This section follows a search for the share of W replaced by Te that brings the lattice parameter a of CrW3O12 (Pmm2) to 5.2458 Å, with a tolerance of 0.0030 Å, based on PET-MAD-S 1.6 runs in UPET. Runs are available at 0, 33.3, 66.7 and 100 % and at no other settings, which means the setting in question can only be one of these.

The initial run is made at 100 % and gives 5.2687 Å. The first run sat at one end of the available settings, and its value came out too high. That left settings on one side only, so the search moved to 66.7 %, which gave 5.2521 Å. Since the step was in the right direction yet too small, the next setting, 33.3 %, lies further on. It gives 5.2442 Å. That is close enough to 5.2458 Å to fall within the tolerance, and no further runs were needed. By interpolation between the runs, exactly 5.2458 Å would fall at about 40.1 %.

Each run mentioned above appears in the table that follows, listed in the sequence in which it was made.

```
share replaced (%),a (Å)
100,5.2687
66.7,5.2521
33.3,5.2442
```